The biaxial strain in its plane at which CrClO (single layer) reaches a chosen mean nearest-neighbour distance

Problem: find the biaxial strain in its plane for which the mean nearest-neighbour distance of CrClO (single layer) is 2.1576 Å, within 0.0020 Å. Method: calculations with PET-OMat-S, carried out in UPET 0.3.1. Only the settings 0, +0.8, +1.6 and +2.4 % are available for the runs, so the answer has to be one of these.

Starting at 0 %, we obtain 2.1352 Å. The value so far is too low. Since stretching a crystal usually moves its atoms apart, the next setting to try is +1.6 %, which gives 2.1570 Å. This meets the target of 2.1576 Å within the tolerance, and the search ends.